We look for a crystal among 12 point defects in crystals that contain aluminium with a substitution energy of 1.471 eV. A result within 0.100 eV counts. Each candidate is calculated on its own with MACE-MPA-0 in MACE.

We already have the change in volume per atom for each candidate from earlier calculations. Here they are.

| candidate | crystal structure | defect | change in volume (%) |
|---|---|---|---|
| ScAlInN3 | P3m1 | Sn-doped, cell of 24 atoms | -0.4 |
| ScAlN2 | P3m1 | Se-doped, cell of 36 atoms | 3.5 |
| AlGaIn2N4 | I-4 | Si-doped, cell of 32 atoms | -1.1 |
| Al3InP4 | P-4m2 | Pb-doped, cell of 32 atoms | 0.8 |
| AlIn4Sb5 | Cm | Pb-doped, cell of 30 atoms | 0.9 |
| AlN | rock salt | Pb-doped, cell of 54 atoms | 3.7 |
| Al4RhIr | I4/mmm | Li-doped, cell of 24 atoms | 0.5 |
| Al5InN6 | P31m | Sn-doped, cell of 36 atoms | 2.9 |
| Al3Ga3As4P2 | P3m1 | Sn-doped, cell of 36 atoms | 0.9 |
| Al2AsP | P3m1 | Hg-doped, cell of 36 atoms | 1.5 |
| Al3AsP2 | Imm2 | Ga-doped, cell of 30 atoms | 0.1 |
| Al3Ga3Sb5P | P3m1 | Zn-doped, cell of 36 atoms | 0.0 |

For point defects in crystals that contain aluminium, earlier results show that the change in volume per atom and the substitution energy mostly rise together. So a larger change in volume per atom points to a higher substitution energy. I chose candidates with this in mind.

The search begins with Si-doped AlGaIn2N4. Its substitution energy is -1.574 eV. That value is too low. We move to a larger change in volume per atom and take Pb-doped Al3InP4, whose change in volume per atom is 0.8 %. The result is 1.410 eV. This is within the tolerance. So this crystal is the one, found after two runs.